## Looking through crystals of space group C2/m that contain nitrogen for a given minimum direct gap

We search 8 crystals of space group C2/m that contain nitrogen for a minimum direct gap of 2.29 eV, within 0.01 eV, calculating one candidate at a time with HSE03 in the unnamed code. The structures we start from come out of an earlier relaxation with PBEsol, not with the method used here.

For each candidate, the mean atomic mass is already known. Here it is:

```
candidate  mean atomic mass (u)
Sc3GaN4                    32.6
Sc4AlN5                    27.7
Y2ScInN4                   49.2
Sc4BN5                     26.1
Sc4InN5                    36.5
Sc3AlN4                    27.2
Sc3InN4                    38.2
Sc4GaN5                    32.0
```

If we look at earlier results for crystals of space group C2/m that contain nitrogen, a higher mean atomic mass mostly comes with a larger minimum direct gap. We choose the next candidate with that in mind. We begin with Sc4AlN5 and get 2.21 eV. That is too low, so we pick a crystal with a higher mean atomic mass: Sc3GaN4, at 32.6 u, which gives 2.19 eV. With Sc3GaN4, we move further from the target instead of closer. So mean atomic mass doesn't decide everything, and we go on. Since we're below the target, we try Sc4InN5, with its higher mean atomic mass of 36.5 u. It gives 2.19 eV. The result is below the target, so we go for a higher mean atomic mass. With Sc3InN4, at 38.2 u, we get 2.28 eV. This crystal meets 2.29 eV, and we need to look no further.